Among 15 crystals of space group Pmm2 that contain oxygen, a crystal is sought whose band gap lies within 0.100 eV of 2.480 eV. The band gap is obtained candidate by candidate from PBEsol calculations in VASP.

The table below records the formation energy of the candidates, taken from earlier calculations.

\begin{tabular}{lr}
\hline
candidate & formation energy (eV/atom) \\
\hline
CaZr2PbO6 & -2.9325 \\
HfSi2GeO8 & -2.6329 \\
Sr2ZrHfO6 & -3.4185 \\
BaSrHfTiO6 & -3.3587 \\
InCuSn2O6 & -1.2298 \\
CsRb6Na5O12 & -1.0314 \\
BaCaSn2O6 & -2.2552 \\
NaScZr2O6 & -3.0838 \\
RbCeSeO & -1.8384 \\
LaVPb2O6 & -2.1398 \\
Hf3Si2Ge2SnO16 & -2.6231 \\
Zr2SnPbO6 & -2.5459 \\
MoTe3O12 & -1.0801 \\
SrMgHfPbO6 & -2.3593 \\
LiAlSn2O6 & -1.8336 \\
\hline
\end{tabular}

Within crystals of space group Pmm2 that contain oxygen, earlier results suggest that the band gap is mostly smaller where the formation energy is higher. The candidates are chosen with this in mind.

The search started from MoTe3O12, for which the calculated band gap is 0.000 eV. The result lies below the target. Accordingly, Hf3Si2Ge2SnO16 was selected, whose formation energy of -2.6231 eV/atom is lower. Its calculation yielded 1.743 eV. A straight line through the last two results places the target at a formation energy of about -3.2755 eV/atom. Of the remaining candidates, BaSrHfTiO6 comes nearest, at -3.3587 eV/atom, and it gave 2.463 eV. As this agrees with the target of 2.480 eV, the crystal in question is the one sought, found after three runs.